The aim here is to find the biaxial strain in the (0001) plane at which the density of TiTaSnS6 (P3m1) reaches 4.733 g/cm³, to within 0.010 g/cm³. This was done with calculations using r2SCAN+D3(BJ) in VASP 6.6.1. Only a fixed set of settings was available for the calculations, namely -1, 0, +1 and +2 %, so the answer has to be one of these.

At -1 %, the first calculation gives 4.943 g/cm³. It is known that stretching a crystal usually lowers its density. As the result up to this point was too high, this pointed towards +1 %, which gave 4.800 g/cm³. A linear estimate from the last two runs puts the target at roughly +1.9 %, so the next run was at +2 %, the closest setting available. It gives 4.733 g/cm³. This lies close enough to the target of 4.733 g/cm³, and the search was therefore stopped after three runs.

All the calculations mentioned so far are collected in the table below, in chronological order.

```
strain (%)  density (g/cm³)
-1                    4.943
1                     4.800
2                     4.733
```